Suppose we want the mean nearest-neighbour distance of Ga4TeSe3 (P2/m) to be 2.4807 Å, give or take 0.0010 Å. What biaxial strain in the (001) plane is needed? Calculations with PET-MAD-S 1.6+D3(BJ), using UPET, will tell us. Each calculation has to use one of the settings listed here: 0, +1.5, +3 and +4.5 %.

A first run at 0 % returns 2.4701 Å. At the moment the value is too low. It helps to recall that stretching a crystal usually moves its atoms apart. Following this, we choose +3 %, and the result is 2.4899 Å. Fitting a straight line to the last two runs puts the target at about +1.6 %. Running at the nearest available setting, +1.5 %, we obtain 2.4801 Å. The result is close enough to the target value of 2.4807 Å, so no further runs are needed.